Formation energy across crystals that contain tin: search for a target value

The goal is a formation energy of −1.7247 eV/atom, with a tolerance of 0.0800 eV/atom. We go through 13 crystals that contain tin one at a time and calculate the formation energy with MACE-MPA-0+D3(BJ) in MACE 0.3.16.

From earlier calculations, the volume per atom of every candidate is already known:

```
candidate   structure  volume per atom (Å³)
Ti2SnPb3O9         Cm                 13.08
SiGeSn2O8         P-1                 10.41
Sn5Se2S8         P3m1                 22.95
SrSnO3         I4/mcm                 13.45
ZnAl2SnO6       P-3m1                 11.16
HfSnO4       I4_1/amd                 13.22
SiSn7            P3m1                 32.23
Mg2SnS3          Immm                 19.72
Si2GeSnO8          Pm                  9.39
Sr3SnO          Pm-3m                 26.51
MgSn3O4          Amm2                 17.53
Mg2SnSe3         Immm                 22.53
Zr2TiSnO8       I-42m                 11.20
```

The choice follows a trend in earlier results for crystals that contain tin: where the volume per atom is larger, the formation energy is mostly higher as well.

The first candidate is SiGeSn2O8, with a formation energy of −2.1057 eV/atom.

This is too low, so the next candidate has a larger volume per atom: SrSnO3, at 13.45 Å³. It gives −2.5082 eV/atom.

The result for SrSnO3 increases the distance to the target, against expectation from its volume per atom. The search proceeds with other candidates. Since the value is too low, the next choice is Mg2SnS3, with a larger volume per atom of 19.72 Å³. The calculation returns −1.1528 eV/atom.

A linear estimate from the last two results points to a volume per atom near 17.07 Å³. The closest remaining candidate is MgSn3O4, at 17.53 Å³, and it yields −1.7108 eV/atom.

With this result, the crystal matches the target, and the search finishes.